# Results of the volume per atom search over crystals of space group P4/mmm

Among 13 crystals of space group P4/mmm, I looked for one with a volume per atom of 13.268 Å³, within 0.200 Å³, calculating one at a time with PBEsol in the unnamed plane-wave code.

Below is the mean atomic mass of each candidate, which was known beforehand.

\begin{tabular}{lr}
\hline
candidate & mean atomic mass (u) \\
\hline
ZrZn2Ge & 73.65 \\
NaLaPb2O6 & 67.23 \\
Al3Ni2Pt & 65.57 \\
Cr5Ni4Pt & 68.98 \\
NbW & 138.37 \\
Ca2TiFeO6 & 27.99 \\
Ca3ZrHf2O9 & 47.50 \\
Gd4BiSbS4 & 108.80 \\
SrCaRu2O6 & 42.58 \\
AlGaNi2 & 53.52 \\
La3Ti2AlO9 & 45.56 \\
NaLaZr2O6 & 44.03 \\
YAlBi2O6 & 62.98 \\
\hline
\end{tabular}

Among crystals of space group P4/mmm, a higher mean atomic mass has mostly gone with a larger volume per atom in earlier results. That steered which candidate I picked next.

NaLaPb2O6 came first and gave 14.926 Å³. To bring the value down, I chose AlGaNi2, with a lower mean atomic mass of 53.52 u, and it gave 11.784 Å³. A linear estimate from the last two results gives a mean atomic mass of about 60.00 u. The nearest candidate still left was YAlBi2O6 (62.98 u), which gave 13.183 Å³. Since this is within the tolerance, this crystal is the answer, found after three runs.